# Searching among crystals of space group Pnma that contain oxygen for a chosen shear modulus

To find which of 12 crystals of space group Pnma that contain oxygen reaches a shear modulus of 53 GPa within 3 GPa, candidates are calculated in turn with MACE-MPA-0 in MACE.

For each candidate, the formation energy has been computed before. The following table lists these values.

<table>
<tr><th>candidate</th><th>formation energy (eV/atom)</th></tr>
<tr><td>SrMgO2</td><td>-2.753</td></tr>
<tr><td>ZrGeO3</td><td>-2.418</td></tr>
<tr><td>YGaO3</td><td>-2.854</td></tr>
<tr><td>MgRuO3</td><td>-1.721</td></tr>
<tr><td>SrZrO3</td><td>-3.407</td></tr>
<tr><td>BaGaBO4</td><td>-2.555</td></tr>
<tr><td>MgHfO3</td><td>-3.278</td></tr>
<tr><td>ZnTeO4</td><td>-1.140</td></tr>
<tr><td>SrGaBO4</td><td>-2.599</td></tr>
<tr><td>Sc2O3</td><td>-3.534</td></tr>
<tr><td>CuBiO2</td><td>-0.847</td></tr>
<tr><td>CaSO3</td><td>-2.286</td></tr>
</table>

Among crystals of space group Pnma that contain oxygen, a higher formation energy has mostly gone together with a lower shear modulus in earlier results, and the search uses this as a guide.

We begin with ZrGeO3, for which the calculation gives 48 GPa.

The result lies below the target, so the next choice is SrGaBO4, with a lower formation energy of -2.599 eV/atom. This gives 52 GPa.

After two runs, the target is reached: SrGaBO4 gives 52 GPa, close enough to 53 GPa.